Which of the 12 crystals with the wurtzite structure reaches a c-axis lattice thermal conductivity at 300 K of 703.82 W/(m K), within 30.00 W/(m K)? To answer this, PBEsol calculations in VASP are run for one candidate at a time.

Each candidate's Debye temperature, known from earlier calculations, appears in the following table.

| candidate | elastic Debye temperature (K) |
|---|---|
| InN | 373.1 |
| BN | 1905.5 |
| BAs | 681.9 |
| MgS | 347.5 |
| MgO | 558.9 |
| BeS | 707.8 |
| HgS | 164.8 |
| AlP | 525.1 |
| SiSn | 320.9 |
| InP | 292.6 |
| HgTe | 135.5 |
| AlAs | 374.5 |

The choice draws on earlier results for crystals with the wurtzite structure: those with a higher Debye temperature mostly show a higher c-axis lattice thermal conductivity at 300 K. First in line is BeS, whose c-axis lattice thermal conductivity at 300 K is 141.45 W/(m K). Too low. Next comes BN, whose Debye temperature is higher, at 1905.5 K, and its result is 685.75 W/(m K). With this result, the crystal sought has been found.